Setting biaxial strain in the (0001) plane to reach a given mean nearest-neighbour distance in Si3Ge5C2 (R3m)

At which biaxial strain in the (0001) plane does Si3Ge5C2 (R3m) have a mean nearest-neighbour distance of 2.167 Å, within 0.002 Å? To be answered by PBEsol calculations in VASP 6.6.1. Runs are available only at -3, -1.5, 0, +1.5 and +3 %.

Start at -1.5 %. Result: 2.146 Å.

+1.5 % was chosen next because stretching a crystal usually moves its atoms apart and the value so far is too low. It gives 2.167 Å.

This is within the tolerance around the target of 2.167 Å, so the search ends here after two runs.